Among 11 crystals of four elements, we seek one whose maximum zone-centre phonon frequency without LO shift is 184 cm⁻¹, to within 20 cm⁻¹. Each candidate is calculated in turn with PET-OMAD-S, using UPET. The volume per atom of each candidate is known from earlier calculations and is listed in the following table.

<table>
<tr><th>candidate</th><th>volume per atom (Å³)</th></tr>
<tr><td>ZrSi2SnC2 (P3m1)</td><td>15.463</td></tr>
<tr><td>YSc2AlN4 (R3m)</td><td>11.191</td></tr>
<tr><td>NbAlAgRu (F-43m)</td><td>15.466</td></tr>
<tr><td>ZrSiGe2N4 (I-4)</td><td>13.907</td></tr>
<tr><td>HfNb2MoAs4 (Pmm2)</td><td>17.239</td></tr>
<tr><td>TiTaSiGe (Pmmm)</td><td>15.529</td></tr>
<tr><td>ZnPb3Se2S2 (I4/mmm)</td><td>24.947</td></tr>
<tr><td>TiTaAlW (F-43m)</td><td>15.993</td></tr>
<tr><td>YAlIn2N4 (Pm)</td><td>14.570</td></tr>
<tr><td>GaInAsP3 (P3m1)</td><td>22.440</td></tr>
<tr><td>LaSc2AlN4 (P2/m)</td><td>12.469</td></tr>
</table>

Among crystals of four elements, a larger volume per atom has mostly gone together with a lower maximum zone-centre phonon frequency without LO shift in earlier results. We use this tendency to choose among the candidates.

For YSc2AlN4, the first candidate, the maximum zone-centre phonon frequency without LO shift is found to be 673 cm⁻¹. The result exceeds the target. We therefore turn to GaInAsP3, whose volume per atom is larger at 22.440 Å³, and obtain 349 cm⁻¹. This is too high, so a crystal with a larger volume per atom is taken next: ZnPb3Se2S2, with a volume per atom of 24.947 Å³. It gives 174 cm⁻¹. The result matches the target of 184 cm⁻¹ within the tolerance, so this is the crystal we were looking for.